The band gap of 11 crystals that contain bismuth is calculated one by one with r2SCAN+D3(BJ)-ATM (unnamed code) until one reaches 0.79 eV within 0.10 eV. Formation energy for each candidate, from earlier calculations:

```
candidate           formation energy (eV/atom)
Ba2NbBiO6 (P4/mmm)                       -2.59
Cd2Bi2BrClO4 (Pm)                        -1.38
CuBiCl4 (C2/m)                           -0.91
In4Bi3Sb (P-43m)                         -0.09
Ba2TaBiO6 (R-3)                          -2.81
Ba2TaBiO6 (C2/m)                         -2.81
LaSc2BiO6 (R3)                           -3.22
GeBiTe3 (P-31m)                          -0.19
ThBi (CsCl type)                         -0.66
Bi2SeO6 (Ccce)                           -1.13
Bi2Sb2Te3Se3 (Cm)                        -0.24
```

Earlier results for crystals that contain bismuth show that a higher formation energy mostly goes with a smaller band gap. This guides the choice of candidates here. The first candidate, LaSc2BiO6, gives 3.41 eV. Above target, so higher formation energy next: CuBiCl4, formation energy -0.91 eV/atom, gives 0.84 eV. Result for CuBiCl4: 0.84 eV. Within tolerance. Search ends.